Take Ni (fcc). Which thickness of a film with (111) faces gives it a mean nearest-neighbour distance of 2.4308 Å, to within 0.0004 Å? We'll find out by running PBEsol in VASP. Runs are possible at 6, 8, 10 and 12 Å. That's the full list.

Start with 12 Å. It comes out at 2.4333 Å. The first run used the extreme setting. Its value came out too high. That leaves one direction. We try 8 Å and get 2.4262 Å.

The target is caught between 8 Å and 12 Å. We go to 10 Å, between the two, and get 2.4306 Å. That is within the tolerance. We stop here.